A target band gap among crystals that contain gallium

Target: a band gap of 0.53 eV, within 0.05 eV. Candidates: 13 crystals that contain gallium. Each is calculated in turn with PBE in GPAW. Before these calculations, each structure was relaxed with PBEsol.

Each candidate's mean atomic mass, known beforehand, is given below.

```
candidate            mean atomic mass (u)
Ga4As2PN (I-4)                         59
AlGa2As2P (Cm)                         58
AlGa5As3P3 (Pm)                        58
GaInS3 (R3c)                           56
Ga3In3As2P4 (Cm)                       69
Ga2InSbAs2 (Imm2)                      88
Al2Ga2Bi2Se9 (Pbam)                    88
AlGaInN3 (Cmc2_1)                      42
Ga2SbP (P-4m2)                         73
Ga3In3Sb3AsP2 (Pm)                     88
AlGa2In3As6 (P3m1)                     80
GaBSbN (R3m)                           54
YGaInN3 (C2/m)                         53
```

Earlier results for crystals that contain gallium suggest that a higher mean atomic mass usually comes with a smaller band gap. The search uses this. Starting with Ga2SbP gives 0.20 eV. The last result is too low. A lower mean atomic mass points to Ga4As2PN (59 u), which gives 0.52 eV. This crystal meets the target of 0.53 eV, and the search ends after two runs.